## Finding the biaxial strain in the (001) plane that gives Ge2TeS (Cm) a chosen volume per atom

At which biaxial strain in the (001) plane does the volume per atom of Ge2TeS (Cm) come to 24.451 Å³, within 0.060 Å³? We answer this with r2SCAN calculations in VASP 6.6.1. The search is limited to the settings -2, -1, 0, +1 and +2 %.

The first run is at +2 %. It gives 25.337 Å³. The value so far is too high. We know that stretching a crystal usually gives it more volume. The next setting is therefore 0 %. It gives 24.767 Å³.

From the last two runs, a straight line gives about -1.1 %. We take -1 %, the nearest setting. It returns 24.476 Å³. This is close enough. The search is complete after three runs.